**A target maximum atomic spin moment among films that contain chromium**

This search looks for a crystal with a maximum atomic spin moment of 2.422 μB, within 0.070 μB, among 11 films that contain chromium. The maximum atomic spin moment is calculated with PBEsol in GPAW, one candidate at a time.

Earlier calculations give the density of states near the Fermi level for every candidate. They are listed below.

| candidate | crystal structure | film | DOS within 0.2 eV of the Fermi level (states/eV per atom) |
|---|---|---|---|
| CrNiAs2(11-20) | – | 7 Å, Cr at the surface | 0.799 |
| ZrCrN2(110) | P4/mmm | 8.8 Å | 0.351 |
| Nb2Cr3Co5(110) | – | 9 Å, Nb at the surface | 1.307 |
| CrCdSe2(11-20) | R3m | 8.3 Å | 0.239 |
| CrRu2Si(110) | Heusler | 6.2 Å | 1.124 |
| CrPdSb2(10-10) | P-3m1 | 10.6 Å | 0.562 |
| TiCrN2(110) | P4/mmm | 8.3 Å | 0.448 |
| Cr2AlAs(100) | P2_1 | 14.0 Å | 0.793 |
| NbCrC2(001) | – | 9 Å, Cr at the surface | 0.608 |
| CrPtTe4(10-10) | P-3m1 | 6.9 Å | 0.546 |
| Nb2CrFe(110) | P4/mmm | 8.6 Å | 0.898 |

In earlier results for films that contain chromium, the density of states near the Fermi level and the maximum atomic spin moment mostly move in opposite directions. Candidates with a higher density of states near the Fermi level are therefore expected to have a smaller maximum atomic spin moment. This guides the choice.

Candidate one is Nb2CrFe(110). It yields 1.186 μB.

Since the value is too low, the next crystal needs a lower density of states near the Fermi level. TiCrN2(110) has a density of states near the Fermi level of 0.448 states/eV per atom. Its calculated value is 2.452 μB.

Its result matches the target of 2.422 μB within the tolerance. This crystal is the one sought.